### Finding the biaxial strain in its plane that gives Ge2Bi2Se5 (single layer) a chosen band gap

Here the biaxial strain in its plane serves as the setting to be tuned. The goal is a band gap of 0.489 eV for Ge2Bi2Se5 (single layer), within 0.009 eV, as calculated with PBEsol in GPAW 26.7.0. Only the settings -0.5, 0, +0.5 and +1 % are accessible in the calculations.

The initial setting is 0 %. It gives 0.554 eV. Since the value is too high and one run gives no direction, the next run is at +1 %. It yields 0.465 eV. A straight line through the last two runs reaches the target at about +0.73 %. The nearest available setting is +0.5 %, which gives 0.509 eV. The search ends without a setting that meets the target. The results for the neighbouring settings +0.5 % and +1 % enclose the target of 0.489 eV. Both lie outside the tolerance. The better of the two is +0.5 %, which gives 0.509 eV. Interpolating linearly between them gives about +0.73 % for the target.

The complete set of runs is given below in the order of execution.

| strain (%) | band gap (eV) |
|---|---|
| 0 | 0.554 |
| 1 | 0.465 |
| 0.5 | 0.509 |